# Pressure and the band gap of Al3BN4 (Pm)

In this example, runs with r2SCAN in VASP 6.6.1 are made at different settings of pressure until the band gap of Al3BN4 (Pm) lies within 0.01 eV of 4.94 eV. The structures were not relaxed with the method used here but were obtained earlier with PBE. Calculations are available only at the following settings: 0, 2, 4, 6 and 8 GPa.

We begin at 0 GPa, which yields 4.74 eV. Since the first run sat at the end of the available range and fell short of the target, the remaining candidates all lie on one side. 4 GPa is taken next and yields 4.88 eV. The last two results, joined by a straight line, meet the target at about 5.7 GPa. At 6 GPa, the available setting closest to this, the result is 4.94 eV. The target is reached within the tolerance after three runs, and the search ends here.